The mean nearest-neighbour distance of AuPt (WC type) is to be brought to 2.8113 Å, within 0.0008 Å, by adjusting the strain along [0001] under uniaxial stress. Each run is an r2SCAN calculation in VASP. Calculations are available at the following settings only: -1, -0.5, 0, +0.5 and +1 %.

At 0 %, the starting point, the result is 2.8030 Å. With the value too low and only one run available, the direction is unknown, and a second run at +1 % returns 2.7948 Å. A straight line through the last two runs reaches the target at about -1.01 %. The nearest available setting, -1 %, gives 2.8117 Å. That result lies within the tolerance, and the search is complete.